# Matching a desired band gap within a set of crystals that contain magnesium

We wish to identify which of 11 crystals that contain magnesium comes within 0.200 eV of a band gap of 2.727 eV. Each candidate is calculated separately in VASP 6.6.1 with DSH. The crystal structures used here had previously been relaxed with r2SCAN.

The table below gives the mean atomic mass of each candidate, which is known in advance.

```
candidate,mean atomic mass (u)
MgZnTe2 (R3m),86
MgZn2O3 (P3m1),34
Mg5Se4S (Immm),47
MgO (rock salt),20
MgSO4 (Cmcm),20
MgSiP2 (I-42d),29
Mg2TeSe (I-42d),64
MgZnSe2 (R3m),62
MgCN2 (R-3m),16
MgZnTeSe (Cc),74
MgZnS2 (R3m),38
```

For crystals that contain magnesium, earlier results suggest a simple rule: where the mean atomic mass is higher, the band gap is mostly smaller. We let this rule guide the search. Our starting candidate is Mg2TeSe, whose band gap is found to be 3.862 eV. Since the value is too high, the next candidate should have a higher mean atomic mass. We take MgZnTeSe (74 u) and find 3.201 eV. If we draw a straight line through the last two results, we expect the target near a mean atomic mass of 81 u. The closest remaining crystal is MgZnTe2 (86 u), which yields 2.665 eV. Since the value lies within the tolerance, this is the crystal we set out to find. In total the search required three runs.